### Search among crystals of space group I4/mmm for a given longitudinal speed of sound

Which of 10 crystals of space group I4/mmm has a longitudinal speed of sound of 10.9 km/s, within 0.2 km/s? Candidates are calculated one after another with HSE06, run in the unnamed plane-wave code.

Each candidate's mean atomic mass is known from the start. The values are as follows.

```
candidate   mean atomic mass (u)
V2Al                          43
Pt3Re                        193
V2Ga                          57
Ti3C2N                        30
InNiSn                        97
Hf3C2N                        96
Al4Co2CuRu                    49
V2In                          72
NbAl5Ni2                      43
Ti3VC4                        30
```

Earlier results for crystals of space group I4/mmm show that those with a higher mean atomic mass mostly have a lower longitudinal speed of sound. This was used to guide the choice.

For Pt3Re, taken first, the longitudinal speed of sound is 5.0 km/s. Since the last value falls short of the target, a candidate with a lower mean atomic mass is chosen. V2Ga (57 u) gives 6.7 km/s. Too low. Next comes Ti3C2N, whose mean atomic mass is lower (30 u). Result: 10.8 km/s. With this, a crystal matching the target of 10.9 km/s is identified. The search ends here.